**Searching crystals of space group Cm for a target band gap**

This entry identifies which of 11 crystals of space group Cm has a band gap of 3.507 eV, within 0.100 eV. It calculates the band gap for one candidate at a time with LDA in ABINIT 10.8.3. The geometries rest on a prior relaxation with PBEsol, a different method from the one used for the values. Below, the table shows the mean atomic mass of each candidate, available beforehand.

| candidate | mean atomic mass (u) |
|---|---|
| Al3GaP4 | 34 |
| Ga6PN5 | 43 |
| Li3TaNb2O9 | 35 |
| In6PN5 | 66 |
| MgZnO2 | 30 |
| AlGaB2N4 | 22 |
| GaAl3N4 | 26 |
| NbAsP | 66 |
| In3AgSn | 114 |
| AgSnSb3 | 118 |
| TaVO5 | 45 |

Among crystals of space group Cm, a higher mean atomic mass mostly goes with a smaller band gap, according to earlier results. The search uses this to choose candidates.

1. The search starts with MgZnO2, whose band gap comes out at 1.948 eV.
2. Since the value lies below the target, the search picks AlGaB2N4, whose mean atomic mass of 22 u is lower. It gives 4.003 eV.
3. By a linear estimate, the target corresponds to a mean atomic mass of about 24 u. Of the candidates left, GaAl3N4 with 26 u comes closest and returns 3.544 eV.

This matches the target of 3.507 eV, and the search ends after three runs.